Which of 11 crystals of three elements has a Debye temperature of 618.0 K, within 20.0 K? We calculate the Debye temperature one candidate at a time with PBEsol in Quantum ESPRESSO. From earlier calculations, the candidates have the following values of volume per atom.

| candidate | structure | volume per atom (Å³) |
|---|---|---|
| MgNi3B | Pm-3m | 11.1 |
| Cd2TeSe | P3m1 | 31.2 |
| Co3PdSi4 | R3 | 11.4 |
| TiAlCu2 | Heusler | 13.2 |
| B2CS | I-42d | 8.7 |
| CaPd2Ge2 | I4/mmm | 18.4 |
| Sc3ZrRu4 | Im-3m | 16.1 |
| Ca2BeN2 | I4/mmm | 14.2 |
| Sr2AuP | Heusler | 25.4 |
| Zr3HfN4 | Pm-3m | 11.7 |
| Nb2AsC | P6_3/mmc | 14.0 |

In earlier results for crystals of three elements, candidates with a larger volume per atom were mostly those with a lower Debye temperature. This informs which one we try next.

We start with Ca2BeN2, which gives 541.8 K. The result is below the target. Next is TiAlCu2, with a smaller volume per atom of 13.2 Å³, giving 449.0 K. The result for TiAlCu2 moved away from the target, against the rule of thumb, so the volume per atom is not all that counts. We continue the search. Since the value falls short, we try B2CS, whose volume per atom is smaller at 8.7 Å³. It gives 1324.6 K. A linear estimate from the last two points suggests a volume per atom near 12.3 Å³. Of those left, Zr3HfN4, at 11.7 Å³, comes closest and yields 622.7 K. The search ends here, since this crystal is the one that matches 618.0 K.